Screening crystals of space group I4/mmm for a prescribed Fermi velocity

We search 13 crystals of space group I4/mmm for a Fermi velocity of 4.43 ×10⁵ m/s, allowing a tolerance of 0.40 ×10⁵ m/s. Each candidate is treated individually with VASP at the AM05 level. Previously calculated values of the mean nearest-neighbour distance are available for all candidates and are reported in the table that follows.

| candidate | mean nearest-neighbour distance (Å) |
|---|---|
| V2Al | 2.5473 |
| Ta2CuRu | 2.7410 |
| NiSi2 | 2.3185 |
| Al3Cu | 2.7487 |
| Cu2Ir | 2.5524 |
| AlAu2 | 2.7191 |
| V2Ga | 2.5511 |
| Ni | 2.3950 |
| Pd | 2.6760 |
| V2In | 2.6048 |
| AgAu2 | 2.8079 |
| Sn | 3.2490 |
| AlRe2 | 2.6204 |

As earlier results for crystals of space group I4/mmm show, candidates whose mean nearest-neighbour distance is larger usually have a Fermi velocity that is higher as well. The search is steered by this trend. For the first candidate, Ni, the calculation yields 3.05 ×10⁵ m/s. This result is too low, so a crystal with a larger mean nearest-neighbour distance is chosen next: V2Ga, with a mean nearest-neighbour distance of 2.5511 Å. It gives 2.67 ×10⁵ m/s. For V2Ga, the value departed from the target against expectation, so the mean nearest-neighbour distance alone does not determine the outcome. The search proceeds nonetheless. With the result too low, V2In is selected for its larger mean nearest-neighbour distance (2.6048 Å). Its calculated value is 3.41 ×10⁵ m/s. With the result too low, Pd is selected for its larger mean nearest-neighbour distance (2.6760 Å). Its calculated value is 4.26 ×10⁵ m/s. This identifies the crystal sought, and no further candidates need to be examined.